**Selection among crystals of space group C2/m by volume per atom**

Among 11 crystals of space group C2/m, we seek a crystal whose volume per atom equals 11.407 Å³ to within 0.700 Å³. Candidates are calculated one after the other with PET-OMAD-S+D3(BJ), using UPET 0.3.1. The mean atomic mass of each candidate is already known and is listed in the following table.

| candidate | mean atomic mass (u) |
|---|---|
| NbAs2 | 81 |
| NaLaScNbO6 | 40 |
| BiSbTe2Se | 133 |
| K2IBr | 71 |
| NbGaO4 | 38 |
| HfSi2Ge4SnO16 | 37 |
| Sc3GaN4 | 33 |
| Sc4AlInN6 | 34 |
| Sr2MgB2S6 | 38 |
| AlCl3 | 33 |
| ZrHf2TiO8 | 52 |

In earlier results for crystals of space group C2/m, the mean atomic mass and the volume per atom mostly rise together, a higher mean atomic mass corresponding to a larger volume per atom. This trend directs the search.

Starting with NbAs2, one obtains 17.061 Å³. Too high a result calls for a lower mean atomic mass. The candidate ZrHf2TiO8, at 52 u, gives 11.753 Å³. With this result the search among the crystals is complete, after two runs.